## Search over pressure for a target lattice parameter c in SrCaZr2O6 (Imm2)

At which pressure does the lattice parameter c of SrCaZr2O6 (Imm2) come to 5.6897 Å, within 0.0060 Å? This is determined by calculations with SevenNet-0+D3(BJ) in SevenNet 0.13.0. The available settings are limited to 0, 5, 10, 15 and 20 GPa, and no runs are possible in between.

Starting at 0 GPa, the result is 5.7862 Å. The result so far is too high, and pressure usually shortens the lattice parameters. On that basis the search continues with 10 GPa, which returns 5.7127 Å. By a linear estimate the target lies at about 13.1 GPa. The nearest setting, 15 GPa, is run next and gives 5.6870 Å. This is within tolerance of the target, and the search ends.